At which biaxial strain in the (100) plane does Si3SnO8 (C2/m) have a minimum direct gap of 4.25 eV, to within 0.01 eV? We address this with r2SCAN calculations in GPAW. Only the settings -0.5, 0, +0.5 and +1 % were available for the runs.

We begin at 0 %. The result is 4.35 eV. The result is above the target. With only one point, the direction is unknown. A run at +0.5 % gives 4.25 eV. The tolerance is met, and the search stops after two runs.